### Ta2W2Mo (I4mm): finding the biaxial strain in the (001) plane that gives a chosen volume per atom

Which biaxial strain in the (001) plane brings the volume per atom of Ta2W2Mo (I4mm) to 16.81 Å³, within 0.03 Å³? Calculations with PBE, carried out in VASP 6.6.1, settle this. The settings open to calculation are 0, +1, +2 and +3 %.

We begin at +1 %. The result is 17.00 Å³. The value so far is too high. It is known that stretching a crystal usually gives it more volume. The next setting is therefore 0 %, on the side this points to. It gives 16.80 Å³. The tolerance is satisfied. The search therefore ends. Interpolation puts the setting for exactly 16.81 Å³ at about +0.05 %.